The aim was to find the pressure that brings the volume per atom of La2AlFeO6 (P4/mmm) to 10.771 Å³, within a tolerance of 0.050 Å³, on the basis of PBE calculations carried out in Quantum ESPRESSO 7.5. Runs can be carried out only at 0, 5, 10 and 20 GPa, with no intermediate settings.

The search starts at 0 GPa with a result of 11.291 Å³.

With the current value too high, the choice of the next setting follows from the fact that pressure lowers the volume per atom. Accordingly, 10 GPa is calculated next and yields 10.770 Å³.

With this result inside the tolerance, the search stops, having taken two runs in total.